Using UPET with PET-OMat-S, we calculate the longitudinal speed of sound of one candidate at a time until one of the 14 crystals that contain gallium comes within 0.1 km/s of 6.7 km/s. From earlier calculations we already know the mean nearest-neighbour distance of every candidate. These values are collected in the following table.

```
candidate    structure  mean nearest-neighbour distance (Å)
GaCdCuS3            Cm                               2.3438
AlGa2As2N         Imm2                               2.2415
GaInBP3           Imm2                               2.2519
GaNi6Si2         P-62m                               2.3663
GaIn4As3P2        Imm2                               2.5406
Al2GaTe3          C2/m                               2.8662
Al2GaBN4         I-42m                               1.7349
Al3Ga3BiAs5       P3m1                               2.5055
AlGa3Sb2As2       Fmm2                               2.5605
Ga3In2As4P       I-4m2                               2.5267
AlGa4Co5        P4/mmm                               2.4890
AlGa6Sb4As3        R3m                               2.5629
Ga2Cu           P4/mmm                               2.5550
GaAgHg2Se4       I-42m                               2.5538
```

The search is guided by a trend seen in earlier results for crystals that contain gallium, where a larger mean nearest-neighbour distance mostly goes with a lower longitudinal speed of sound. We start with GaAgHg2Se4. Its longitudinal speed of sound is 3.2 km/s. The result is below the target, so the next candidate should have a smaller mean nearest-neighbour distance. We take Al2GaBN4, whose mean nearest-neighbour distance is 1.7349 Å, and get 9.9 km/s. A linear estimate from the last two results points to a mean nearest-neighbour distance near 2.1260 Å. The closest remaining candidate is AlGa2As2N (2.2415 Å), which gives 5.5 km/s. After three runs, the search ends without a match. The results so far, together with the rule that guided the search, place the wanted crystal at a mean nearest-neighbour distance between 1.7349 Å and 2.2415 Å, but none of the untried candidates falls in that range. The closest result was that of AlGa2As2N, at 5.5 km/s.